For 13 crystals that contain scandium, the effective hole mass is computed one by one with WC using SIESTA 5.4.2, until a value of 0.303 mₑ within 0.050 mₑ is found. For each candidate, the band gap from earlier calculations is given in the table below.

| candidate | structure | band gap (eV) |
|---|---|---|
| Sc5InN6 | Cm | 1.04 |
| Sc2GaN3 | I4/mmm | 0.35 |
| ScGa2InSe6 | R3 | 0.44 |
| Sr2ScTaO6 | Pmm2 | 1.25 |
| ScAlGaInSe6 | R3 | 0.81 |
| ScInGe2O7 | C2 | 2.65 |
| Lu2ScAlO6 | C2/m | 3.80 |
| ScInN2 | R3m | 1.32 |
| NaSc2AgO4 | C2/m | 2.28 |
| Sc5Ga2N7 | R-3m | 0.54 |
| Sc4AlGa3N8 | Cm | 0.74 |
| ScAlGa2O6 | C2/m | 1.66 |
| ScAlGaBiO6 | R3 | 2.75 |

Among crystals that contain scandium, those with a larger band gap have mostly been found to have a larger effective hole mass as well. The choice is guided accordingly.

1. A first calculation is made for Sc4AlGa3N8, giving 0.617 mₑ.
2. As the value lies above the target, Sc2GaN3 is selected, having a smaller band gap of 0.35 eV. It gives 0.336 mₑ.

The target, 0.303 mₑ, is met by this crystal, which is therefore the one sought.